## Locating the pressure at which LuIn2Bi2As (P-6m2) attains a given volume per atom

At what pressure does the volume per atom of LuIn2Bi2As (P-6m2) reach 35.452 Å³, within 0.080 Å³? We answer this with PET-MAD-S 1.6 calculations in UPET. Runs are limited to 0, 0.5, 1 and 1.5 GPa, and no intermediate settings are available.

The initial calculation at 0 GPa yields 36.028 Å³.

So far the value is too high. It is known that pressure lowers the volume per atom. The search therefore moves to 0.5 GPa, which gives 35.448 Å³.

The result is within the tolerance of the target value, so no further runs are needed.